For CoSi2 (fluorite), we seek the biaxial strain in the (110) plane that brings the product of resistivity and mean free path to 9.62 ×10⁻¹⁶ Ω m², allowing a deviation of 0.01 ×10⁻¹⁶ Ω m². The values come from unnamed-code calculations with r2SCAN. Calculations are available at 0, +1, +2 and +3 % and at no other settings.

Starting at 0 % gives a value of 9.34 ×10⁻¹⁶ Ω m². Since the first run sat at a limit of the range and undershot, the remaining candidates all lie on one side. Of these, +1 % comes next, with a result of 9.39 ×10⁻¹⁶ Ω m². That step was in the right direction, though too short. Going on to +3 % gives 9.62 ×10⁻¹⁶ Ω m². Since this falls within the tolerance, the search is complete.